Problem: which of 11 single layers that contain chlorine has an ionisation energy of 7.22 eV within 0.10 eV? The ionisation energy is calculated one candidate at a time with PBEsol in GPAW 26.7.0.

Earlier calculations give the following values of band gap for the candidates.

| candidate | band gap (eV) |
|---|---|
| Bi2PICl2 | 1.200 |
| CdBiS2Cl | 1.248 |
| MgCl2 | 6.048 |
| MgZnBrCl3 | 4.093 |
| MnNi2Cl6 | 0.487 |
| CaMg2Cl6 | 5.498 |
| CaCl2 | 5.726 |
| In2PICl2 | 0.152 |
| CuBiCl4 | 0.755 |
| GaInCl6 | 3.982 |
| CdNi2Cl6 | 1.160 |

For single layers that contain chlorine, earlier results indicate that the ionisation energy is mostly higher where the band gap is larger. The search uses this as a guide.

In2PICl2 is calculated first. Its ionisation energy is 5.25 eV.

Since the value lies below the target, GaInCl6 is chosen for its larger band gap of 3.982 eV. It yields 7.98 eV.

Too high. Next: CdBiS2Cl, with a smaller band gap (1.248 eV). Result: 5.92 eV.

Search for 7.22 eV: closed without a match. The band gap sought lies between 1.248 eV and 3.982 eV, as inferred from the results so far and from the search rule. No remaining candidate lies in that interval. Best result: 7.98 eV, for GaInCl6.